### Screening crystals of three elements for a wanted Debye temperature

Which of these 9 crystals of three elements has a Debye temperature of 94.14 K, give or take 10.00 K? We go through them one by one, computing the Debye temperature with PET-OMat-S in UPET 0.3.1.

The earlier calculations give us the volume per atom of every candidate, as the table shows:

```
candidate  structure  volume per atom (Å³)
Fe2Co3Pt       P-3m1                12.145
NaHgBr2         R-3m                30.036
CaMnPb        P4/nmm                26.227
Si3PbC4         P3m1                12.332
Hf5CN4          I4/m                11.850
Ag2AuIr         Pmm2                16.789
Co3AuSn4        P2/m                18.613
Sc2SiPb       Pmn2_1                22.084
ZrGe5Pb4         I-4                32.824
```

Earlier results for crystals of three elements show that a larger volume per atom mostly goes with a lower Debye temperature, and we use that to pick the next candidate.

First up is Ag2AuIr, which gives 183.66 K. The result is too high, so a crystal with a larger volume per atom comes next: Sc2SiPb, with a volume per atom of 22.084 Å³. It gives 297.92 K. The rule of thumb let us down with Sc2SiPb, whose result moved away from the target. The volume per atom is only part of the picture, and we continue. We're above the target, so we pick NaHgBr2, whose volume per atom of 30.036 Å³ is larger. That gives 126.74 K. The linear estimate from the last two results is a volume per atom of about 31.550 Å³. Of those left, ZrGe5Pb4 is nearest, with 32.824 Å³, and it comes out at 95.25 K. That matches the target of 94.14 K, so this is the crystal the search was after.